# On the choice of pressure for a given minimum direct gap of MgS (rock salt)

This search seeks the pressure for which MgS (rock salt) has a minimum direct gap of 4.437 eV, with a tolerance of 0.060 eV. Each run is an LDA calculation performed in Elk. The geometries were taken from an earlier relaxation with PBEsol. Within this study, a crystal can be evaluated at 0, 5, 10 and 15 GPa only.

The initial setting is 0 GPa. This gives 3.595 eV.

The first run used the extreme setting, and the value it gave is too low. Only settings on one side of the range remain, so 5 GPa is tried next. It gives 4.060 eV.

Drawing a straight line through the two most recent points, one expects the target at roughly 9.1 GPa. The run at 10 GPa, the nearest available setting, gives 4.467 eV.

The result lies within the tolerance, so the search is concluded.